## The biaxial strain in the (100) plane at which PtIrW2 (Pmm2) reaches a given volume per atom

This part of the data set asks at which biaxial strain in the (100) plane the volume per atom of PtIrW2 (Pmm2) reaches 14.942 Å³, within 0.020 Å³. The answer comes from calculations with PET-MAD-S 1.6 in UPET. The data set contains runs for -2.25, -1.5, -0.75 and 0 %, and for no other settings.

The search starts at 0 %, where the result is 15.088 Å³. The value so far is too high. Since stretching a crystal usually gives it more volume, the next run uses -0.75 %, which gives 14.937 Å³.

This meets the target of 14.942 Å³ within the tolerance. The search took two runs in total. Interpolated between the runs, the point where the value is exactly 14.942 Å³ lies at about -0.725 %.